Here, PET-MAD-S 1.6+D3(BJ) calculations in UPET locate the share of Te replaced by S that gives Bi2Sb2Te3Se3 (Cm) a lattice parameter a of 20.180 Å to within 0.060 Å. Only the settings 0, 33.3, 66.7 and 100 % are available for this search.

The initial setting is 100 %, and the result is 18.885 Å. The opening run takes the outermost setting and falls short of the target. No setting lies further out, so the next candidate is 66.7 %. It gives 19.459 Å. The last two runs, joined by a straight line, point to about 25 %. The search takes 33.3 %, the nearest available, and obtains 20.037 Å. The step went the right way and stopped short, so the run at 0 %, further along, follows and gives 20.195 Å. This meets the target of 20.180 Å within the tolerance, so no further run follows.